At which pressure does the density of BaTiO3 (cubic perovskite) reach 6.012 g/cm³, within 0.008 g/cm³? PET-OMat-S calculations in UPET 0.3.1 are used to find out. The accessible settings are limited to 0, 1.5, 3 and 4.5 GPa.

A first calculation at 0 GPa returns 5.901 g/cm³. Because pressure raises the density, a value that is too low points to 1.5 GPa as the next setting. That run gives 5.955 g/cm³. A straight line through the last two results puts the target near 3.1 GPa. We run the nearest available setting, 3 GPa, and get 6.008 g/cm³. With the result this close to 6.012 g/cm³, within the tolerance, no further runs are needed. The search took three runs.